# Finding the right band gap among crystals that contain gallium

This search goes through 12 crystals that contain gallium looking for a band gap of 0.960 eV (tolerance 0.100 eV). Each candidate is calculated on its own, using LDA in Quantum ESPRESSO. The crystal structures were relaxed beforehand with PBEsol. For guidance, the mean atomic mass of each candidate, already known:

| candidate | mean atomic mass (u) |
|---|---|
| AlGaAg2O4 (C2/m) | 47.06 |
| Ga3AsP2O12 (C2) | 29.89 |
| AlGaInP3 (Pm) | 50.74 |
| GaCuO2 (R-3m) | 41.32 |
| AlGaCu (Pmmm) | 53.42 |
| GaIn2Cu3O6 (C2/m) | 48.83 |
| GaCoCuRu (P4mm) | 73.32 |
| Ga3AlN4 (Pm-3m) | 36.52 |
| K2GaCuCl6 (Fm-3m) | 42.42 |
| AlGaIn2N4 (P3m1) | 47.80 |
| AlGa2In3As6 (P31m) | 80.03 |
| GaAsO4 (P3_121) | 34.77 |

Earlier results for crystals that contain gallium show that those with a higher mean atomic mass mostly have a smaller band gap, which helps pick the next candidate.

Starting with GaIn2Cu3O6: 0.478 eV. Too low, so we chose K2GaCuCl6, with a lower mean atomic mass of 42.42 u. It gives 0.000 eV. Not what the rule of thumb predicted: K2GaCuCl6 is further off. Mean atomic mass isn't everything here. On to the next. Since the result is too low, the next candidate has a lower mean atomic mass. GaAsO4, with 34.77 u, gives 3.150 eV. The linear estimate points to a mean atomic mass of about 40.09 u. Closest among the rest is GaCuO2, with 41.32 u. Result: 0.966 eV. This one fits 0.960 eV within the tolerance, so the search ends here after four runs.